For SrO (rock salt), we look for the share of Sr replaced by Mg at which the density equals 4.1 g/cm³ within 0.1 g/cm³. Each run uses LDA in Quantum ESPRESSO. We can run the calculation only at 0, 25, 50, 75 and 100 %.

At 50 %, the starting point, the calculation yields 4.5 g/cm³. The value exceeds the target, and one point alone gives no direction. We therefore run at 75 % and find 4.1 g/cm³. The value falls within the tolerance, which concludes the search.